Search over strain along [100] under uniaxial stress for a chosen volume per atom of GaCuS2 (I-42d)

At which strain along [100] under uniaxial stress does the volume per atom of GaCuS2 (I-42d) come to 19.165 Å³, within 0.008 Å³? The search answers this with PET-OMat-S calculations in UPET. Calculations are available only at -0.75, 0, +0.75 and +1.5 %.

At +0.75 %, the first run gives 19.151 Å³.

A result that is too low calls for a change of setting. The change is chosen because stretching a crystal usually gives it more volume. +1.5 % is taken next. It yields 19.189 Å³.

The search ends without a match. The results for the adjacent settings +0.75 % and +1.5 % bracket the target of 19.165 Å³. Both miss the tolerance. The nearer result is 19.151 Å³, from +0.75 %. A straight line between them crosses the target at about +1.03 %.